## The pressure at which LiGe2BiO6 (P4/mmm) attains a chosen volume per atom

We ask at which pressure the volume per atom of LiGe2BiO6 (P4/mmm) reaches 10.372 Å³, within 0.030 Å³, and answer this with r2SCAN calculations in the unnamed code. Runs are available at 0, 3, 6, 9 and 12 GPa and at no other settings.

At 0 GPa, the starting point, the result is 10.515 Å³.

The value so far is too high. Since pressure lowers the volume per atom, the next run moved to 3 GPa, which gave 10.366 Å³.

This meets the target of 10.372 Å³ within the tolerance, which concludes the search.

For exactly 10.372 Å³, interpolating between the runs gives a setting of about 2.88 GPa.